Our goal: tune the biaxial strain in the (0001) plane until the band gap of SiC (wurtzite) comes to 2.21 eV, to within 0.01 eV. Each run is a PBE calculation done in Elk 10.4.9. The list of possible settings is short: -0.75, 0, +0.75 and +1.5 %. Nothing outside that list can be run.

The first run is at 0 %, and it gives 2.30 eV. That is too high, and from one run we can't tell which way to go. So we try +1.5 % as well, which gives 2.44 eV. A straight line through the two most recent points crosses the target at about -0.96 %. Running at the nearest setting, -0.75 %, gives 2.21 eV. That falls within the tolerance, so we are done.